## Finding the biaxial strain in the (001) plane at which ZnS (zinc blende) reaches a chosen mean nearest-neighbour distance

Using UPET with PET-OMAD-S, several runs were made to find the biaxial strain in the (001) plane at which ZnS (zinc blende) has a mean nearest-neighbour distance of 2.335 Å, allowing a difference of 0.001 Å. Only a fixed set of settings is available for the runs, namely 0, +0.8, +1.6 and +2.4 %.

Starting at 0 %, the calculated value is 2.320 Å.

At this stage the value is too low. Since stretching a crystal usually moves its atoms apart, the search moved to +0.8 %, and the calculation there gave 2.325 Å.

From the last two runs, a straight line would reach the target near +2.40 %. Since the nearest available setting is +2.4 %, the next run uses it and gives 2.335 Å.

Since this lies within the tolerance, no further runs are needed.